We want to find the biaxial strain in the (0001) plane at which Mg2ZnO3 (P3m1) has a volume per atom of 12.084 Å³, give or take 0.020 Å³. To get there we run PET-OMat-S calculations in UPET 0.3.1. Keep in mind that runs are possible only at -2.4, -1.6, -0.8 and 0 %, and at no other setting.

A first run at 0 % gives 12.278 Å³. The result is too high. It helps to recall that stretching a crystal usually gives it more volume. Following that, we try -1.6 %, which gives 12.073 Å³. That falls within the tolerance, so we are done.